Finding a crystal with a given Young's modulus among crystals of space group R3m that contain arsenic

We seek, among 11 crystals of space group R3m that contain arsenic, a crystal with a Young's modulus of 64 GPa. A deviation of 2 GPa is accepted. Each candidate is calculated separately with PET-MAD-S 1.6, using UPET 0.3.1. For each candidate, the mean nearest-neighbour distance has already been calculated. We collect these values here.

```
candidate	mean nearest-neighbour distance (Å)
Ga2AsP	2.39
In2AsP	2.58
ZnSnSbAs	2.60
Al5B2As5P2	2.27
In5SbAs3P	2.63
Al2AsP	2.40
Al3In2As3P2	2.46
Al3Ga2AsP4	2.37
AlGa4Sb3As2	2.54
Al8Bi4As3P	2.52
Ga4SbAs2P	2.44
```

Among crystals of space group R3m that contain arsenic, a larger mean nearest-neighbour distance mostly goes with a lower Young's modulus. We use this to guide the search.

The first candidate is Al3Ga2AsP4. Its Young's modulus comes out as 116 GPa. This is too high. The next candidate should have a larger mean nearest-neighbour distance. We take In5SbAs3P, with a mean nearest-neighbour distance of 2.63 Å. It gives 63 GPa. The result matches the target of 64 GPa. This crystal is the one sought.